Progress report: biaxial strain in its plane and the work function of C (single layer)

The question for C (single layer) is at which biaxial strain in its plane its work function reaches 4.39 eV, within 0.02 eV. I am answering it with PBE calculations in Quantum ESPRESSO. For this question I am limited to the settings 0, +1.2, +2.4 and +4.8 %, and I cannot place runs between them.

I started at 0 %, which gives 4.25 eV. First run: extreme setting, value too low. Remaining settings lie on one side. Run at +2.4 % gives 4.45 eV. The linear estimate from the last two runs is about +1.7 %. At +1.2 %, the nearest setting I can use, the result is 4.35 eV. Neither +1.2 % nor +2.4 % gives a result within the tolerance, although they are neighbouring settings and the target of 4.39 eV lies between their results. The nearest I can get is +1.2 %, with 4.35 eV. By a straight line between the two results, the target would be reached at about +1.7 %.